We search for the biaxial strain in the (001) plane that sets the density of GaP (zinc blende) to 4.020 g/cm³ within 0.005 g/cm³. Each run uses PET-OMat-S in UPET. Calculations are available only at -1, -0.5, 0, +0.5 and +1 %.

At 0 %, the first calculation yields 4.007 g/cm³.
The result to date is too low. The next step follows from the fact that stretching a crystal usually lowers its density. Setting -0.5 % gives 4.031 g/cm³.
The closest result, 4.031 g/cm³, comes from -0.5 %. It still lies outside the tolerance. The target of 4.020 g/cm³ lies between the results of the neighbouring settings -0.5 % and 0 %. A linear interpolation between them gives about -0.27 %. No setting therefore satisfies the target.